# Notes on pressure and the target volume per atom of TaNbC2 (P-6)

The volume per atom of TaNbC2 (P-6) should come to 11.834 Å³ (tolerance 0.020 Å³). The pressure is varied, and each setting is calculated with AM05 in SIESTA. Calculations are limited to 0, 2.5, 5, 7.5 and 10 GPa.

At 0 GPa the result is 11.935 Å³. So far the value is too high. Known from physics: pressure lowers the volume per atom. Next run uses 2.5 GPa and gives 11.822 Å³. Target reached, and the search ends after two runs. An interpolated estimate for exactly 11.834 Å³ is about 2.23 GPa.